Sought: a crystal among 13 crystals with the rock-salt structure whose effective hole mass is 0.469 mₑ, within 0.030 mₑ. The effective hole mass is obtained with r2SCAN in the unnamed plane-wave code, for one candidate at a time.

Values of the minimum direct gap from earlier calculations are given below for all candidates.

| candidate | minimum direct gap (eV) |
|---|---|
| MgO | 5.684 |
| SrSe | 3.249 |
| TlCl | 2.718 |
| SrS | 3.396 |
| PbSe | 0.665 |
| MgSe | 3.439 |
| MgS | 4.642 |
| MgTe | 2.854 |
| PbTe | 1.095 |
| CaTe | 3.062 |
| SrO | 3.880 |
| RbBr | 4.888 |
| ZnO | 3.005 |

For crystals with the rock-salt structure, earlier results indicate that the minimum direct gap and the effective hole mass mostly rise together. Candidates were therefore chosen on this basis. First, SrO is calculated, giving an effective hole mass of 0.898 mₑ. A crystal with a smaller minimum direct gap is required, as the last value is too high. TlCl, whose minimum direct gap is 2.718 eV, yields 0.478 mₑ. The target 0.469 mₑ is thereby met, so this crystal was taken as the one looked for.